For ZnGa2CdCu2S6 (P1), I searched for the biaxial strain in the (001) plane that sets its volume per atom to 19.136 Å³, within 0.060 Å³, using r2SCAN in the unnamed plane-wave code. Only the following settings could be computed: -2.4, -1.2, 0, +1.2 and +2.4 %.

I began with 0 %, which gives 19.787 Å³.

So far the value was too high. It is well established that stretching a crystal usually gives it more volume, so the next setting to try was −2.4 %, and it gave 19.175 Å³. With 19.175 Å³ at −2.4 %, I have reached 19.136 Å³ within the tolerance, after two runs.